## Identification of a crystal with a target minimum direct gap among crystals that contain selenium

For a set of 15 crystals that contain selenium, a candidate with a minimum direct gap of 2.22 eV, within 0.10 eV, was sought. The calculations were performed with VASP and G0W0@PBE, one candidate at a time. All calculations were performed on geometries previously relaxed with PBEsol.

The candidates are listed below together with their known mean atomic mass.

```
candidate      structure  mean atomic mass (u)
Cd2TeSe              R3m                   108
BeCdTeSe            Pmm2                    82
ZrHf2TiSe8         I-42m                    94
Al4SeS3               Pm                    35
Zn2TeSe            P-4m2                    84
Cd2SeS               R3m                    84
Li2Se       antifluorite                    31
MgCdSe2             P3m1                    74
Zn2CdSe3            P3m1                    80
VCu3Se4            P-43m                    70
CaLi4Se2I2        P4/mmm                    53
MgHgTeSe            Pmm2                   108
HfSnSe2S2             C2                    87
HgPbSe2             P3m1                   141
MgSe            wurtzite                    52
```

Candidates were selected with the help of earlier results for crystals that contain selenium, which show that a higher mean atomic mass mostly coincides with a smaller minimum direct gap.

1. The search was started with Cd2SeS, giving 1.44 eV.
2. As the value was too low, VCu3Se4 was taken next because of its lower mean atomic mass of 70 u. A value of 2.16 eV was obtained.

This crystal matches the target of 2.22 eV within the tolerance and was accordingly taken as the result of the search.